For Mg2ZnHgS4 (I-42m) we search for the share of S replaced by Te that gives a Poisson's ratio of 0.3455 within 0.0006. Each run is a PBEsol calculation in the unnamed code. Only 0, 25, 50, 75 and 100 % are available as settings for a run.

We start at 25 % and get 0.3497. We are above the target and do not yet know which way to move. So the next run is at 0 %, which gives 0.3529. Fitting a straight line to the last two runs gives an estimate of about 58 %. We take 50 %, as close as we can get, and obtain 0.3453. This is close enough to the target of 0.3455, and the search stops after three runs.